We calculate the Fermi velocity of 9 crystals of space group R3m that contain antimony one by one with r2SCAN in VASP 6.6.1 until one lands within 0.100 ×10⁵ m/s of 6.116 ×10⁵ m/s. A prior PBE relaxation fixes the structures used here.

Each candidate's mean atomic mass is already known and appears below.

```
candidate  mean atomic mass (u)
B2SbN                        39
SnPbBiSb                    164
Ga2SbN                       69
AuSbTe2                     143
Hg2SbCl                     140
AlBSbAs                      59
InBSb2                       92
HgSiSb2                     118
InAuSb2                     139
```

Among crystals of space group R3m that contain antimony, those with a higher mean atomic mass mostly have a higher Fermi velocity, according to earlier results. We use this to choose the next candidate.

The first candidate is HgSiSb2, with a Fermi velocity of 4.485 ×10⁵ m/s. Too low. The next choice is SnPbBiSb, with a higher mean atomic mass of 164 u, and it returns 6.773 ×10⁵ m/s. A linear estimate places the target at about 151 u in mean atomic mass, so we run AuSbTe2, whose mean atomic mass of 143 u is nearest. The result is 8.461 ×10⁵ m/s. AuSbTe2 breaks the rule of thumb and moves the value away from the target. Other factors besides mean atomic mass clearly matter, so the search proceeds. To bring the value down, we pick a crystal with a lower mean atomic mass, InAuSb2 at 139 u. It gives 6.049 ×10⁵ m/s. This crystal meets the target of 6.116 ×10⁵ m/s, so the search ends after four runs.